I wanted to find out which of 13 crystals of space group P3m1 that contain carbon had a band gap of 2.027 eV, within 0.050 eV. The candidates were calculated one at a time with G0W0@PBE in VASP 6.6.1. The atomic positions and cell shapes came from an earlier relaxation with PBEsol.

The table below gives the mean atomic mass of every candidate, which was known before the search.

| candidate | mean atomic mass (u) |
|---|---|
| TiSiC2 | 25.0 |
| Si2PbC3 | 49.9 |
| Si3SnC4 | 31.4 |
| SiC5 | 14.7 |
| GePbC2 | 76.0 |
| ZnSiCS | 34.4 |
| GeC5 | 22.1 |
| TiGeC2 | 36.1 |
| ZrSiC2 | 35.8 |
| CdSiCS | 46.1 |
| Al2CS | 24.5 |
| Sc2CS | 33.5 |
| SiC3 | 16.0 |

For crystals of space group P3m1 that contain carbon, earlier results had shown that a higher mean atomic mass mostly went with a smaller band gap. The next candidate was chosen with this in mind.

I started with CdSiCS, which gave 1.425 eV.

The value was too low. The next candidate therefore had a lower mean atomic mass: TiSiC2, with 25.0 u, which gave 1.776 eV.

Because the result was too low, the search turned to a lower mean atomic mass. SiC5, with a mean atomic mass of 14.7 u, gave 2.095 eV.

A linear estimate from the last two results placed the target at a mean atomic mass of about 16.9 u. The nearest candidate left was SiC3 (16.0 u), which gave 2.014 eV.

This crystal was therefore the one sought, found after four runs.